Among 12 crystals that contain aluminium, the aim is one with a density of 2.3 g/cm³, within 0.2 g/cm³. Candidates are calculated one after another with PBEsol in CP2K. For every candidate, the mean atomic mass is known in advance:

| candidate | mean atomic mass (u) |
|---|---|
| LaAl2 (cubic Laves) | 64.3 |
| AlGaAu2O4 (R-3m) | 69.3 |
| AlFePtRh (Pmmm) | 95.2 |
| LaScAl4 (F-43m) | 48.6 |
| Al3SbAs2 (P3m1) | 58.8 |
| Al2O3 (R-3c) | 20.4 |
| Al4GaSb5 (I-4) | 78.6 |
| AlIn3As3P (R3m) | 78.4 |
| Sc2AlInN4 (P2/m) | 36.0 |
| Al2In4B2Sb3As5 (Pm) | 79.7 |
| AlGa2Sb3 (I-4m2) | 88.6 |
| AlP (zinc blende) | 29.0 |

Earlier results for crystals that contain aluminium point to a rule that holds for most of them: a higher mean atomic mass goes with a higher density. The candidates were picked on that basis. I started with AlIn3As3P. Its density comes out as 4.9 g/cm³. That is too high, so the next candidate has a lower mean atomic mass: Al3SbAs2, at 58.8 u. It gives 3.8 g/cm³. A linear estimate through the last two results puts the mean atomic mass at about 32.1 u. The nearest remaining crystal, AlP at 29.0 u, gives 2.3 g/cm³. This crystal is the one being sought, so the search ends after three runs.